At which biaxial strain in the (001) plane does the volume per atom of GeSnSeS3 (Ima2) come to 22.56 Å³, within 0.08 Å³? Calculations with PBEsol, performed in Quantum ESPRESSO 7.5, are used to answer this. Calculations are available only at the following settings: -1.5, 0, +1.5 and +3 %.

The search begins at 0 %, which gives 22.04 Å³. With the result too low, the next setting is chosen on the side indicated by physics: stretching a crystal usually gives it more volume. The run at +3 % returns 23.10 Å³. The linear estimate based on the last two runs is approximately +1.5 %. The closest setting that can be used is +1.5 %, and it yields 22.56 Å³. This satisfies the tolerance, and the search is concluded.

A summary of the runs, arranged in the order in which they were made, is given in the following table.

| strain (%) | volume per atom (Å³) |
|---|---|
| 0 | 22.04 |
| 3 | 23.10 |
| 1.5 | 22.56 |